Problem: at which share of Si replaced by Ge does the maximum atomic spin moment of CoSi (CsCl type) reach 0.712 μB, within 0.010 μB? I answer this with PBEsol calculations in GPAW 26.7.0. The settings available to me are 0, 25, 50, 75 and 100 %, and nothing in between.

My first calculation is at 75 %, and the result is 0.641 μB. The result falls short of the target. I do not yet know the direction, so I try 25 % next, giving 0.557 μB. That moved away from the target. I turn back and run at 100 %, which gives 0.713 μB. That is within tolerance: 100 % gives 0.713 μB. I made three runs to get here. Interpolating between the runs, I would expect exactly 0.712 μB at about 99.7 %.